To identify which of 11 crystals that contain sulfur has a maximum zone-centre phonon frequency without LO shift of 224.2 cm⁻¹ within 7.0 cm⁻¹, we calculate the candidates one at a time with PET-OMAD-S in UPET 0.3.1.

Earlier calculations report the volume per atom of all candidates, and the table below summarises these values.

```
candidate   structure  volume per atom (Å³)
NaTlSb2S4        C2/m                 23.88
Li2Mg3As2S     P4/mmm                 17.71
NaNbS2       P6_3/mmc                 17.50
Cd2TeS            R3m                 29.24
Hg2SeS          P-4m2                 27.04
HfSiS          P4/nmm                 16.21
Ge4TeSe2S        C2/m                 21.90
FeAsS          P2_1/c                 13.91
In4SeS5            C2                 22.54
Ga2S3            R-3c                 17.99
Zn4CdS5           R3m                 20.26
```

In earlier results for crystals that contain sulfur, the maximum zone-centre phonon frequency without LO shift is mostly lower where the volume per atom is larger. This guides which candidate we examine next. A first calculation for Zn4CdS5 gives 347.7 cm⁻¹. Being above the target, this points to a crystal with a larger volume per atom, and Hg2SeS, at 27.04 Å³, yields 225.6 cm⁻¹. This crystal therefore matches the target of 224.2 cm⁻¹, and the search stops after two runs.